To find which of 12 crystals that contain titanium reaches a transverse speed of sound of 5.58 km/s within 0.10 km/s, candidates are calculated in turn with PET-MAD-S 1.6 in UPET 0.3.1. Previous calculations supply the volume per atom of all candidates, as shown in the table below.

| candidate | volume per atom (Å³) |
|---|---|
| Ti4CN3 (Pmmm) | 9.724 |
| Ti3NbSi2Ge2 (Pm) | 15.716 |
| HfTiRu2O8 (P2/m) | 11.051 |
| TiTaSi2 (R-3m) | 16.474 |
| TiPtMo2 (P4_2/mmc) | 15.631 |
| TiSi4C5 (Imm2) | 10.863 |
| TiWGe2 (Pmm2) | 15.661 |
| Ti3In3Ir2 (P-62m) | 17.709 |
| TiW2Si5Ge (I4mm) | 13.761 |
| TiCrRu2O8 (P2/m) | 10.101 |
| TiTaNb2C4 (P2/m) | 10.954 |
| TiNbSi2 (Pmmm) | 15.125 |

Among crystals that contain titanium, a larger volume per atom has mostly gone together with a lower transverse speed of sound in earlier results, and the search uses this as a guide.

We begin with TiTaNb2C4, for which the calculation gives 4.34 km/s.

As the result falls short of the target, we turn to a crystal with a smaller volume per atom, namely Ti4CN3 (9.724 Å³), which yields 5.60 km/s.

This crystal is therefore the one that was looked for, and the search ends here.